**Which of the crystals that contain niobium has the wanted formation energy**

Among 9 crystals that contain niobium, we search for a formation energy of −0.2498 eV/atom, with a tolerance of 0.0300 eV/atom. The formation energy is calculated for one candidate after another, with rev-vdW-DF2 in VASP.

Below is the mean nearest-neighbour distance of each candidate. These numbers are from earlier calculations.

```
candidate          mean nearest-neighbour distance (Å)
Nb2WMoSe8 (Pmm2)                                2.5589
NbWS4 (P-3m1)                                   2.4449
TaNbTe4 (P-6m2)                                 2.8047
NbMo3Se8 (P-6m2)                                2.5564
NbSnTe4 (C2/m)                                  2.8386
NbSnTe2Se2 (P2/m)                               2.7183
TaNbS4 (P-6m2)                                  2.4767
NbPF (P-6m2)                                    2.4211
Zr2HfNbSe8 (P2/m)                               2.6547
```

For crystals that contain niobium, earlier results show that the mean nearest-neighbour distance and the formation energy mostly rise together. So a larger mean nearest-neighbour distance points to a higher formation energy. I chose candidates with this in mind.

The first candidate is Nb2WMoSe8. Its formation energy comes out as −0.7362 eV/atom. Since the result is too low, we look for a larger mean nearest-neighbour distance. TaNbTe4 has 2.8047 Å. Its result is −0.3692 eV/atom. That value is too low. We move to a larger mean nearest-neighbour distance and take NbSnTe4, whose mean nearest-neighbour distance is 2.8386 Å. The result is −0.2528 eV/atom. This result is within the tolerance, so the search is over. This is the crystal we wanted.